The aim of this part of the work was to locate the strain along [001] under uniaxial stress for which the mean nearest-neighbour distance of Ca2Ni6P5 (I4/mmm) equals 2.3862 Å within a tolerance of 0.0006 Å. The calculations were carried out with MACE-MPA-0 in MACE. Since runs are possible only at -3, -1.5, 0, +1.5 and +3 %, the answer is restricted to these values.

The first calculation, at 0 %, gives 2.3818 Å. It is known that stretching a crystal usually moves its atoms apart. As the current result was too low, this pointed to +3 % as the next setting, and the run there gave 2.3879 Å.

A straight line through the last two results reaches the target at about +2.2 %. The nearest available setting is +1.5 %, which gives 2.3851 Å. The target of 2.3862 Å falls between the results obtained at +1.5 % and +3 %, which are neighbours among the available settings. Neither result is within the tolerance, however, and the search therefore found no setting. The closest is +1.5 %, which gave 2.3851 Å, while linear interpolation puts the crossing at about +2.1 %.